This search looks for the strain along [001] under uniaxial stress that brings the mean nearest-neighbour distance of SrTiO3 (Amm2) to 2.059 Å within 0.002 Å, using GPAW with PBEsol. The set of settings that can be run is fixed to -3, 0, +1.5 and +3 %.

The first run, at 0 %, gives 2.078 Å.

Too high so far. A second run at +3 % will show which direction to take, and it gives 2.046 Å.

Drawing a straight line through the last two points puts the target near +1.8 %. We run at +1.5 %, the closest setting we can use, and get 2.058 Å.

That meets the target: at +1.5 %, the value is 2.058 Å. The search took three runs.